The share of Pd replaced by Cu that gives Pd (fcc) a chosen density

For Pd (fcc), the density depends on share of Pd replaced by Cu. The aim is a value of 10.73 g/cm³, within 0.20 g/cm³. The calculations are done with MEAM in LAMMPS. The settings at which a calculation may be performed are restricted to 0, 25, 50, 75 and 100 %.

The first run is at 75 %. It gives 10.24 g/cm³.

The result falls short of the target. A second run is needed to find the direction. At 50 % the value is 11.11 g/cm³. Here the search stops without success. The results for 50 % and 75 % lie on either side of 10.73 g/cm³. No setting sits between these two. Neither result falls within the tolerance. Of the two, 50 % is closer, giving 11.11 g/cm³. A linear estimate places the target near 61 %.